The question here: at what thickness of a film with (100) faces does the density of states near the Fermi level of VWN2 (Imm2) reach 0.55 states/eV per atom, within 0.02 states/eV per atom? We answer it with PBE calculations in SIESTA 5.4.2. In this set of calculations, runs are possible at 4.2, 5.7, 7.1 and 8.5 Å and nowhere in between.

At 8.5 Å, the first result is 0.44 states/eV per atom. We started at the edge of the range and landed too low. From here the search can only go one way, so we try 7.1 Å. This gives 0.55 states/eV per atom. That is within the tolerance, so the search ends here after two runs.